Among 12 crystals that contain arsenic, one was sought with a minimum direct gap of 0.925 eV, within 0.100 eV. The PBE calculations, run in VASP 6.6.1, took one candidate at a time. The atomic positions and cells came from an earlier relaxation with PBEsol.

For each candidate, the mean atomic mass was known beforehand:

\begin{tabular}{lr}
\hline
candidate & mean atomic mass (u) \\
\hline
Mg2As2O7 (C2/m) & 28.2 \\
In2AsP (I-42d) & 83.9 \\
K2GeAs2 (Ibam) & 60.1 \\
Al2BAs3 (I-4m2) & 48.3 \\
AlGa2Sb2As (Imm2) & 80.8 \\
AlGaIn2As4 (Cm) & 78.3 \\
LiBeAs (P4/nmm) & 30.3 \\
Al5InAs6 (Cm) & 58.3 \\
Al5As2P3 (Imm2) & 37.8 \\
AlTlAsP (P3m1) & 84.3 \\
As2O3 (Pccn) & 39.6 \\
Al3AsP2 (P3m1) & 36.3 \\
\hline
\end{tabular}

For crystals that contain arsenic, earlier results suggested that a higher mean atomic mass usually meant a smaller minimum direct gap, so the search followed that lead.

The calculation for Al3AsP2, the first candidate, gave 2.404 eV. The value was too high, pointing to a higher mean atomic mass. The next candidate, K2GeAs2 with 60.1 u, gave 0.940 eV. The match was close enough to 0.925 eV, and the search among the crystals ended with this one.